Calculations with LDA in VASP, carried out for one candidate at a time, are used to find which of 12 crystals of space group R3m has a minimum direct gap of 2.066 eV within 0.070 eV. The geometries used here come from an earlier relaxation with r2SCAN. For each candidate, the mean atomic mass is available in advance:

```
candidate  mean atomic mass (u)
ScGe3H3O6                    28
K4ZnAsP                      47
InGaZnO4                     45
Si2GeN4                      26
KLiTa2O6                     50
ZnO                          41
KLiNb2O6                     33
Al4GaAsP4                    38
AlIn4P5                      64
MgHgTe2                     120
Al7As6P                      48
GaAl3N4                      26
```

In earlier work on crystals of space group R3m, crystals with a higher mean atomic mass were mostly found to have a smaller minimum direct gap. The search uses this tendency to select candidates.

For the first candidate, GaAl3N4, the calculation gives 3.184 eV. Since the result is too high, AlIn4P5 is chosen next for its higher mean atomic mass (64 u). Its calculation yields 0.721 eV. The value lies below the target. The search therefore moves to ScGe3H3O6, with a lower mean atomic mass of 28 u, and obtains 2.192 eV. By a linear estimate, the target corresponds to a mean atomic mass of about 31 u. KLiNb2O6, whose mean atomic mass of 33 u is nearest among the remaining candidates, yields 2.100 eV. The result matches the target of 2.066 eV within the tolerance, so this is the crystal that was looked for.